Finding the pressure that gives MgZnSe2 (R3m) the mean nearest-neighbour distance we want

Our task is to find the pressure at which MgZnSe2 (R3m) has a mean nearest-neighbour distance of 2.4358 Å, within 0.0030 Å. We shall do this by running PBEsol calculations in Quantum ESPRESSO. We are limited to a fixed set of settings here, namely 0, 1.5, 3, 4.5 and 6 GPa, so no other values can be chosen.

Starting at 6 GPa, we obtain 2.4036 Å. So far the value is too low. Since pressure usually brings the atoms closer together, the next setting to try is 4.5 GPa, which gives 2.4181 Å.

A linear estimate from the last two runs points to about 2.7 GPa. The nearest setting we can use is 3 GPa, and it gives 2.4339 Å. This is near enough to 2.4358 Å, so we stop after three runs.